The target is a band gap of 1.51 eV, within 0.08 eV, among 11 crystals of space group P-4m2. Each candidate is calculated separately with PW91 in SIESTA 5.4.2.

Earlier calculations supply the following values of formation energy:

```
candidate     formation energy (eV/atom)
Cs2Pb2Br3Cl3                      -1.612
B2PN                              -0.450
Zn2HgSn3P6                        -0.122
In2AsP                            -0.254
Si3Sn                              0.123
B2SbN                              0.521
Cs2Ge2Br3Cl3                      -1.426
YGaN2                             -1.029
Ti2Pt2SiGe                        -0.896
Cs2Sn2Br3Cl3                      -1.539
ZrTiSi2O8                         -2.916
```

In earlier results for crystals of space group P-4m2, formation energy and band gap mostly move in opposite directions, a higher formation energy coming with lower values of band gap. The next candidate is chosen accordingly.

1. For B2SbN, the first candidate, the band gap is 0.00 eV.
2. That is too low, so a crystal with a lower formation energy comes next: Ti2Pt2SiGe, with -0.896 eV/atom. It gives 0.84 eV.
3. Too low. Moving to a lower formation energy, the next candidate is Cs2Sn2Br3Cl3 (-1.539 eV/atom), which yields 0.88 eV.
4. The value is too low, so Cs2Pb2Br3Cl3 is tried next for its lower formation energy of -1.612 eV/atom. It gives 1.99 eV.

After four runs, the search ends without a match. The formation energy sought lies between -1.612 eV/atom and -1.539 eV/atom, and none of the remaining candidates has a value there. The nearest was Cs2Pb2Br3Cl3's, at 1.99 eV.